At what thickness of a film with (110) faces does the mean nearest-neighbour distance of BeO (P4_2/mnm) come to 1.593 Å within 0.003 Å? I determined this with PBEsol calculations in the unnamed plane-wave code. The available runs cover 4.9, 8.2, 11.4 and 14.7 Å and nothing in between.

At 8.2 Å the result is 1.573 Å. That is too low, and one run does not tell me which way to go, so I try 11.4 Å next. It gives 1.586 Å. The value moved toward the target but not enough, so I try 14.7 Å, further along. It gives 1.593 Å. That is within the tolerance, so I ended the search here after three runs.